To find the pressure for which the minimum direct gap of Na3ScI6 (Fm-3m) equals 3.09 eV within 0.02 eV, we run a series of HSE06 calculations in VASP. We used crystal structures relaxed earlier with PBE. The calculations are limited to a fixed set of settings, namely 0, 1.5, 3, 4.5 and 6 GPa.

At 0 GPa, the starting point, the result is 3.33 eV.

Next came 3 GPa, which gave 3.17 eV. It was chosen because the first run, made at the outermost setting, had produced a value that was too high, leaving only the settings on one side.

A straight line through the last two runs reaches the target at about 4.5 GPa. The nearest available setting is 4.5 GPa, which gives 3.10 eV.

This meets the tolerance, and the search ends here, having taken three runs in total.